Here we search for the thickness of a film with (100) faces that brings the mean nearest-neighbour distance of VWN2 (Imm2) to 2.0154 Å within 0.0020 Å, using r2SCAN in the unnamed code. The available settings are 5.6, 7, 8.4 and 9.8 Å, and no others can be used for a run.

The first run, at 9.8 Å, gives 2.0603 Å. With the first run at one end of the range giving too high a value, the search can only continue toward the other end. The next step is 8.4 Å, which yields 2.0500 Å. That step helped but did not reach the target, so we continue to 7 Å and get 2.0419 Å. The last step went the right way but not far enough, so we go further, to 5.6 Å. This gives 2.0159 Å. That is within the tolerance, and the search ends here.